The target is an effective electron mass of 0.20 mₑ, within 0.01 mₑ. The candidates are 11 crystals that contain magnesium. Each is calculated in turn with PBE+D3(BJ) in SIESTA.

Each candidate's band gap was calculated before. The values are listed here.

```
candidate             band gap (eV)
MgGeO2 (P2_1/m)                 2.0
La4MgHgSe8 (I-4)                0.8
Mg2SnH2O5 (Imm2)                2.2
Mg2GeH2O5 (Imm2)                3.5
Mg2Zn3SnSe3S3 (P31m)            1.1
Mg2AsCl (P3m1)                  1.4
Ca2MgF6 (Immm)                  6.7
MgZnO2 (P4/mmm)                 1.7
MgCdCl4 (C2/m)                  4.0
Mg3HgO4 (Cmmm)                  0.8
MgZn3Te4 (Pmm2)                 1.5
```

Among crystals that contain magnesium, a larger band gap mostly goes with a larger effective electron mass. Earlier results show this. We use it to pick the next candidate.

We start with Mg2GeH2O5. The result is 0.44 mₑ.

This is too high. So a crystal with a smaller band gap comes next. That is Mg2AsCl, with a band gap of 1.4 eV. It gives 0.20 mₑ.

That is the crystal we wanted. The search took two runs.